### Looking for the strain along [001] under uniaxial stress that gives Zr3HfO8 (P-4m2) the wanted minimum direct gap

Task: tune the strain along [001] under uniaxial stress until Zr3HfO8 (P-4m2) has a minimum direct gap of 4.087 eV, within 0.005 eV. All runs are PBE in VASP 6.6.1. The available settings are limited to -2.4, -1.6, -0.8 and 0 %, and the answer must be sought among these.

Starting point 0 %, result 4.122 eV.
Since the first run already used an extreme setting and its value was too high, the search can only move one way. -1.6 % is next and gives 4.077 eV.
Since -1.6 % and 0 % bracket the target, -0.8 % is next. Result: 4.101 eV.
This search ends without a match. The target, 4.087 eV, lies between the results of the neighbouring settings -1.6 % and -0.8 %, and neither is close enough. -1.6 % comes nearest, giving 4.077 eV. A linear estimate puts 4.087 eV at roughly -1.27 %.

To keep track, the runs just described are listed here in the order they were made.

| strain (%) | minimum direct gap (eV) |
|---|---|
| 0 | 4.122 |
| -1.6 | 4.077 |
| -0.8 | 4.101 |